For SiGeSnN4 (Pm), the biaxial strain in the (100) plane is varied until the minimum direct gap is within 0.020 eV of 1.463 eV. All runs use PBEsol in VASP. The permitted settings are -4.5, -3, -1.5 and 0 %. No other values can be requested.

A first calculation at 0 % gives 1.531 eV. The search started at an end of the setting range. That run gave a value above the target, so the remaining candidates all lie on one side of it. −1.5 % is next and gives 1.468 eV. That lies within the tolerance, so no further runs are made.